Calculations with PBEsol, run in Quantum ESPRESSO, can tell us at which thickness of a film with (11-20) faces the mean nearest-neighbour distance of NbSiC2 (R3m) comes to 1.9012 Å, within a tolerance of 0.0010 Å. Only the following settings can be computed: 4.8, 6.4, 8 and 9.6 Å.

The first run, at 6.4 Å, gives 1.8873 Å.

This falls short of the target. One result alone cannot tell us the direction to go, so we try 8 Å next and get 1.9017 Å. This is close enough to the target of 1.9012 Å, so the search stops after two runs.